The aim is to find, by calculation with LDA in CP2K 2026.2, the thickness of a film with (100) faces for which the ionisation energy of Al2O3 (C2/m) equals 7.163 eV within 0.010 eV. Calculations are available at 5.7, 11.4, 17 and 22.7 Å and at no other settings.

We begin at 17 Å, where the calculation yields 7.046 eV. This is too low. Since a single run does not show in which direction to move, a second run is made at 11.4 Å. It gives 7.160 eV. The target of 7.163 eV is thereby met within the tolerance, after two runs in all.